Which biaxial strain in the (0001) plane gives Pd6Si2Ge (P-6) a volume per atom of 14.92 Å³, within 0.02 Å³? To find out, we ran MACE-MPA-0 calculations in MACE at several settings. We were able to run the calculations at -3, -1.5, 0, +1.5 and +3 %, and at no other settings.

At 0 %, the starting point, the result is 14.79 Å³.

With the value too low, the choice of the next setting follows from the fact that stretching a crystal usually gives it more volume. Accordingly, +3 % is tried next, and it yields 14.91 Å³.

The search is therefore complete after two runs.